A search among crystals of space group P3m1 for a given maximum zone-centre phonon frequency without LO shift

This search looks among 11 crystals of space group P3m1 for one with a maximum zone-centre phonon frequency without LO shift of 420.4 cm⁻¹, within 5.0 cm⁻¹. Candidates are calculated one by one with Stillinger-Weber in LAMMPS. We start from known values of the volume per atom. Earlier calculations give them for all candidates, as listed below.

| candidate | volume per atom (Å³) |
|---|---|
| Cd7HgTe2S6 | 26.905 |
| Zn6Te2Se3S | 24.313 |
| Hg6TeSe3S2 | 27.871 |
| Zn2Cd2Te3Se | 29.457 |
| Zn7HgTe2S6 | 22.771 |
| Cd3HgTe2S2 | 29.068 |
| ZnHg2S3 | 23.201 |
| Cd4TeSe2S | 28.383 |
| Zn3CdSeS3 | 21.801 |
| Cd3HgSeS3 | 25.592 |
| Zn2HgS3 | 21.483 |

Among crystals of space group P3m1, a larger volume per atom mostly goes with a lower maximum zone-centre phonon frequency without LO shift. This follows from earlier results and guides the search.

1. The first candidate is Cd4TeSe2S. Its maximum zone-centre phonon frequency without LO shift comes out at 350.7 cm⁻¹.
2. Too low. A crystal with a smaller volume per atom is next. Zn6Te2Se3S has 24.313 Å³ and gives 418.1 cm⁻¹.

This matches the target of 420.4 cm⁻¹. The search stops with this crystal.